**Biaxial strain in the (001) plane needed for a target birefringence in Cs2SeBr6 (Fm-3m)**

At which biaxial strain in the (001) plane does the birefringence of Cs2SeBr6 (Fm-3m) reach -0.0079, within 0.0007? Calculations with PBEsol in the unnamed plane-wave code answer this. Values are available at -1, -0.5, 0, +0.5 and +1 %. Other settings have no entries.

The search begins at 0 %, with a result of 0.0000. This is too high. One run does not show which way to go, so a second run is made at −1 %. It gives -0.0084. The target is met within the tolerance. The search ends after two runs.